**Search for the biaxial strain in the (0001) plane that gives TaNb3Se4S4 (P3m1) a target density**

At which biaxial strain in the (0001) plane does TaNb3Se4S4 (P3m1) have a density of 6.04 g/cm³? A deviation of up to 0.02 g/cm³ is accepted. The search uses PBE+D3(BJ) calculations run in VASP. Only the settings 0, +1.2, +2.4 and +3.6 % are available for runs.

The first run is made at +3.6 %. It gives 5.95 g/cm³.

Status: the value is too low. Known relation: stretching a crystal usually lowers its density. Next setting: +2.4 %. Result: 6.05 g/cm³. The tolerance is met. The search concludes with two runs in total.